The goal is a density of 8.773 g/cm³, with a tolerance of 0.300 g/cm³. We go through 16 crystals that contain tantalum one at a time and calculate the density with SevenNet-0 in SevenNet. For all candidates, the mean atomic mass is available beforehand, as listed below.

| candidate | structure | mean atomic mass (u) |
|---|---|---|
| BaSrTa2O6 | Fm-3m | 68.3 |
| TaP | WC type | 106.0 |
| HfTaSiO6 | Imm2 | 53.7 |
| Zr2TaWSi4 | Pm | 82.4 |
| TaNb | Cmmm | 136.9 |
| TaSnC2 | P3m1 | 80.9 |
| TaCo2Cu | P4/mmm | 90.6 |
| Na2TaSbO6 | P2_1/c | 44.5 |
| Ta4NbC5 | R-3m | 87.7 |
| TaNb2Al7Ni2 | Cm | 56.1 |
| Ta2Ni | antifluorite | 140.2 |
| HfTaN2 | P4/mmm | 96.9 |
| Ta5NbC6 | C2/m | 89.1 |
| YTaO4 | I4_1md | 55.6 |
| LaTaO4 | C2/c | 64.0 |
| YTaSiGeO8 | I-4 | 41.5 |

The choice follows a trend in earlier results for crystals that contain tantalum: where the mean atomic mass is higher, the density is mostly higher as well. A calculation on TaCo2Cu opens the search and returns 12.208 g/cm³. The result lies above the target. We move to a lower mean atomic mass and take YTaO4 (55.6 u), which yields 6.810 g/cm³. A straight line through the last two results puts the target at a mean atomic mass of about 68.3 u. Of the remaining candidates, BaSrTa2O6 comes nearest (68.3 u) and gives 8.205 g/cm³. We next calculate TaSnC2, whose mean atomic mass of 80.9 u lies nearest to the estimate of about 73.5 u from a straight line through the last two results. It gives 8.809 g/cm³. The calculation for TaSnC2 returns 8.809 g/cm³, close enough to 8.773 g/cm³. The search takes four runs.